## Reaching a target band gap in CdO (rock salt) by varying the share of Cd replaced by Mg

This study searches for the share of Cd replaced by Mg that brings the band gap of CdO (rock salt) to 5.7 eV, to within 0.3 eV, using r2SCAN calculations in VASP 6.6.1. Runs can be performed at 25, 50, 75 and 100 %, and at no settings in between.

Starting from 25 %, the first result is 0.4 eV.

The opening run sat at one end of the available settings, and the value it produced was too low. The remaining candidates all lie on one side, so 75 % comes next. Its result is 1.8 eV.

The last step went in the right direction but not far enough, so the next run is at 100 %, further on. It gives 5.7 eV.

This meets the target of 5.7 eV within the tolerance, so the search stops after three runs.